Among 9 crystals that contain molybdenum, we look for a maximum zone-centre phonon frequency without LO shift of 243 cm⁻¹, with a tolerance of 10 cm⁻¹. The maximum zone-centre phonon frequency without LO shift is calculated with MACE-MPA-0 in MACE 0.3.16, one crystal after another. For each candidate the mean nearest-neighbour distance is already known from earlier calculations:

```
candidate     structure  mean nearest-neighbour distance (Å)
V3Al2MoN2          P3m1                               2.1853
NiMo          CsCl type                               2.5944
TiNbMo2            P2/m                               2.7271
Ti3MoCN3           Amm2                               2.0923
ZrMoS2             Pmm2                               2.5306
Nb2WMo             Pmm2                               2.7745
CoMoSi     half-Heusler                               2.4076
Ta2NbMoC4          C2/m                               2.2039
V6Mo                R-3                               2.5633
```

Earlier work on crystals that contain molybdenum shows that their maximum zone-centre phonon frequencies without LO shift mostly fall as their mean nearest-neighbour distances grow, so the mean nearest-neighbour distance of a candidate is a fair guide to its maximum zone-centre phonon frequency without LO shift.

First we calculate ZrMoS2 and obtain 307 cm⁻¹. Since the value is too high, we move to NiMo, which has a larger mean nearest-neighbour distance (2.5944 Å). The result is 123 cm⁻¹. A straight line through the last two results puts the target at a mean nearest-neighbour distance of about 2.5528 Å. Of the crystals left, V6Mo comes nearest, at 2.5633 Å, and gives 248 cm⁻¹. This is the crystal we were after, which ends the search after three runs.